### Screening yttrium vacancies for a target defect formation energy

In this example we search 13 yttrium vacancies for one with a defect formation energy of 2.2 eV, within 0.4 eV. Each candidate's defect formation energy is calculated in turn with MACE-MPA-0 in MACE.

Here is the outward shift of the neighbours of each candidate, as found in earlier calculations.

| candidate | crystal structure | defect | mean outward shift of neighbours (Å) |
|---|---|---|---|
| YBe2BrN2 | P-6m2 | Y vacancy, cell of 23 atoms | 0.027 |
| Y2BiO2 | I4/mmm | Y vacancy, −0.75% biaxial strain in the (001) plane, cell of 24 atoms | 0.216 |
| YCo3B2 | P6/mmm | Y vacancy, cell of 35 atoms | -0.021 |
| LuYCo4 | F-43m | Y vacancy, cell of 23 atoms | -0.069 |
| Y4AsClO4 | P2/m | Y vacancy (site 2 of 2), cell of 29 atoms | 0.343 |
| YRu3B2 | P6/mmm | Y vacancy, cell of 35 atoms | -0.024 |
| LaYO3 | P3m1 | Y vacancy, cell of 29 atoms | 0.456 |
| YScO3 | C2/m | Y vacancy, cell of 29 atoms | 0.155 |
| Y2ScInN4 | I4/mmm | Y vacancy, cell of 31 atoms | 0.086 |
| YNi2Si2 | I4/mmm | Y vacancy, cell of 24 atoms | -0.006 |
| YAl2 | cubic Laves | Y vacancy, cell of 23 atoms | -0.009 |
| LaYAl2O6 | Imm2 | Y vacancy, cell of 39 atoms | 0.295 |
| YScInN3 | P3m1 | Y vacancy, cell of 23 atoms | 0.108 |

We can use earlier results for yttrium vacancies here: those with a larger outward shift of the neighbours mostly have a higher defect formation energy, so this guides the choice.

The first candidate is the Y vacancy in Y4AsClO4. Its defect formation energy comes out as 5.2 eV. That is too high, so we pick a crystal with a smaller outward shift of the neighbours: the Y vacancy in Y2BiO2, whose outward shift of the neighbours is 0.216 Å. It gives 6.1 eV. For the Y vacancy in Y2BiO2, the result moved away from the target, not towards it. The outward shift of the neighbours clearly does not tell the whole story, so the search goes on. We are above the target, so we go to the Y vacancy in YBe2BrN2, whose outward shift of the neighbours is smaller at 0.027 Å. This gives 2.5 eV. The result is near enough to 2.2 eV, and this crystal is the one we wanted.